We search for the strain along [010] under uniaxial stress that sets the volume per atom of AlGaInP3 (Cm) to 22.914 Å³ within 0.020 Å³. Each run uses GFN1-xTB in tblite 0.8.0. Calculations are available only at -4.5, -3, -1.5 and 0 %.

The initial setting is 0 %. It yields 23.070 Å³.

The current result is too high. It is known that stretching a crystal usually gives it more volume. This points to -1.5 %, which yields 22.922 Å³.

With this result inside the tolerance, the search stops.